For WSi2 (P6_222), the biaxial strain in the (0001) plane required to bring the minimum optical phonon frequency to 141.22 cm⁻¹, within 0.50 cm⁻¹, was established by a series of PET-OMat-S calculations with UPET. The available settings are restricted to -3.6, -2.4, -1.2 and 0 %.

The first calculation, performed at 0 %, yielded 137.71 cm⁻¹. The first run was performed at an end of the range of settings and fell short of the target. The remaining candidates therefore lay on one side only, and the calculation was repeated with -2.4 %, giving 144.44 cm⁻¹. A straight line through the last two runs reaches the target at about -1.3 %. The nearest available setting, -1.2 %, gave 141.00 cm⁻¹. The deviation from the target of 141.22 cm⁻¹ is smaller than the tolerance, and the search was stopped at this point.